We ask at which shear strain between [001] and [110] the maximum zone-centre phonon frequency without LO shift of Li2O (antifluorite) reaches 540 cm⁻¹, within 1 cm⁻¹, and answer this with PBEsol calculations in Quantum ESPRESSO. Runs are available at 0, +2.25, +4.5 and +6.75 % and at no other settings.

Our first calculation was done at 0 %. It yields 536 cm⁻¹.

Because the first run was already at a limit of the range and came out too low, the remaining choices all fall on one side. +2.25 % was next in line and produced 539 cm⁻¹. This is close enough to 540 cm⁻¹ to satisfy the tolerance, and the search stops at this point.